## Identifying a crystal with a specified formation energy among crystals that contain niobium

This section reports on a search among 15 crystals that contain niobium for one with a formation energy of -0.816 eV/atom, with a tolerance of 0.100 eV/atom. Each candidate is calculated in turn with r2SCAN in VASP.

For each candidate, the mean nearest-neighbour distance has been determined in earlier calculations. These values are as follows.

```json
[
  {"candidate": "TiTa2NbC4", "structure": "I-4m2", "mean nearest-neighbour distance (Å)": 2.207},
  {"candidate": "NbCuO3", "structure": "C2/m", "mean nearest-neighbour distance (Å)": 1.842},
  {"candidate": "NbTlPt", "structure": "half-Heusler", "mean nearest-neighbour distance (Å)": 2.724},
  {"candidate": "Nb6AlPb", "structure": "Pm-3", "mean nearest-neighbour distance (Å)": 2.627},
  {"candidate": "Nb2BC", "structure": "R-3m", "mean nearest-neighbour distance (Å)": 2.265},
  {"candidate": "Zr3NbO8", "structure": "Pmm2", "mean nearest-neighbour distance (Å)": 2.054},
  {"candidate": "TiNb3O8", "structure": "Immm", "mean nearest-neighbour distance (Å)": 1.978},
  {"candidate": "Nb4AsP3", "structure": "C2", "mean nearest-neighbour distance (Å)": 2.545},
  {"candidate": "NbSi2", "structure": "I4/mmm", "mean nearest-neighbour distance (Å)": 2.685},
  {"candidate": "TaNbCo6", "structure": "Fm-3m", "mean nearest-neighbour distance (Å)": 2.547},
  {"candidate": "Na2TaNbO6", "structure": "Fm-3m", "mean nearest-neighbour distance (Å)": 2.137},
  {"candidate": "HfNb5C3N3", "structure": "Cm", "mean nearest-neighbour distance (Å)": 2.186},
  {"candidate": "Ta3NbSe10", "structure": "Pmm2", "mean nearest-neighbour distance (Å)": 2.466},
  {"candidate": "NbO2", "structure": "I4_1/a", "mean nearest-neighbour distance (Å)": 1.952},
  {"candidate": "Nb6InPt", "structure": "Pm-3", "mean nearest-neighbour distance (Å)": 2.630}
]
```

For crystals that contain niobium, a larger mean nearest-neighbour distance has mostly been accompanied by a higher formation energy in earlier results. This relation is used to direct the search. The search started from NbO2, for which the calculated formation energy is -2.851 eV/atom. Since the value falls short of the target, the next candidate was chosen with a larger mean nearest-neighbour distance. This is Ta3NbSe10, at 2.466 Å, and the result was -0.486 eV/atom. Since the value exceeds the target, the next candidate was chosen with a smaller mean nearest-neighbour distance. This is Nb2BC, at 2.265 Å, and the result was -0.673 eV/atom. A straight line through the last two results places the target at a mean nearest-neighbour distance of about 2.111 Å. Of the remaining candidates, Na2TaNbO6 comes nearest, at 2.137 Å, and it gave -2.835 eV/atom. Joining the last two results by a straight line gives a mean nearest-neighbour distance of about 2.257 Å for the target. Among those left, TiTa2NbC4 (2.207 Å) is nearest, and its result was -0.844 eV/atom. This identifies the crystal sought, and no further candidates need to be examined.